This study searches 11 crystals that contain antimony for an effective electron mass of 0.598 mₑ within 0.020 mₑ. Each candidate is evaluated in turn with LAK as implemented in VASP.

The table below gives the band gap of each candidate, taken from previous calculations.

| candidate | band gap (eV) |
|---|---|
| Li3SbS4 (I-43m) | 2.71 |
| Ca2BiSbO6 (C2/m) | 3.06 |
| Al4SbAs3 (Pmm2) | 1.49 |
| BaSrScSbO6 (R3) | 4.51 |
| AlBSbP (P3m1) | 1.18 |
| SrTaSbO6 (F-43m) | 3.83 |
| K3SbS4 (I-43m) | 2.84 |
| SnPbBiSbCl2O4 (Cm) | 2.31 |
| AlGa3Sb4 (Cm) | 0.37 |
| Sr2CaSbN (P4/mmm) | 0.38 |
| SnPbBiSbCl2O4 (Amm2) | 2.66 |

Previous results for crystals that contain antimony reveal a positive correlation: those with a larger band gap mostly exhibit a larger effective electron mass. This informs the order of evaluation.

1. For the first candidate, SnPbBiSbCl2O4 (Amm2), the calculated effective electron mass is 0.453 mₑ.
2. As this falls short of the target, a crystal with a larger band gap is chosen next: Ca2BiSbO6, with 3.06 eV, which gives 0.574 mₑ.
3. Since the result lies below the target, the next candidate should have a larger band gap. The choice is SrTaSbO6 (3.83 eV), giving 0.366 mₑ.
4. Contrary to expectation, SrTaSbO6 takes the result further from the target. The band gap is thus not all that matters, and the search proceeds. With the value too low, a larger band gap is sought, and BaSrScSbO6 (4.51 eV) is selected. It returns 0.587 mₑ.

The result agrees with 0.598 mₑ within the tolerance, so this crystal is the one sought.